Exercise: search 10 films with (010) faces for an electron affinity of 1.54 eV. The tolerance is 0.10 eV. We calculate one candidate at a time with HSE06 in VASP 6.6.1. Before these calculations, all structures had been relaxed with PBEsol.

Before starting, we collect the band gap of each candidate. These results come from earlier calculations and appear in the table below.

| candidate | crystal structure | film | band gap (eV) |
|---|---|---|---|
| CaH2(010) | Pnma | 5.3 Å | 3.944 |
| LaYSc2O6(010) | Cm | 6.9 Å | 3.864 |
| GeSnSb2Te5(010) | Cm | 12.2 Å | 0.946 |
| ZrHfO4(010) | – | 7 Å, O at the surface | 5.135 |
| Al4AsP3(010) | Cm | 7.8 Å | 2.021 |
| MgCd3O4(010) | Amm2 | 13.0 Å | 1.644 |
| Si2Ge3Sn(010) | Cm | 8.1 Å, H-capped | 1.830 |
| Al4SbAs2P(010) | Cm | 10.2 Å | 1.282 |
| YSc2AlN4(010) | Cm | 7.9 Å | 1.321 |
| Mg2SeS(010) | Pmmn | 10.6 Å | 2.966 |

Earlier results give us a guide for films with (010) faces. In them, the band gap and the electron affinity mostly move in opposite directions. So a larger band gap points to a smaller electron affinity. We start with Al4SbAs2P(010). The calculation gives 4.39 eV. The result exceeds the target. The next candidate should have a larger band gap. We take CaH2(010), whose band gap is 3.944 eV, and obtain 0.97 eV. The linear estimate gives a band gap of 3.500 eV. The best match left is LaYSc2O6(010), at 3.864 eV. The calculation gives 1.50 eV. This is within the tolerance. So this crystal is the one we were looking for.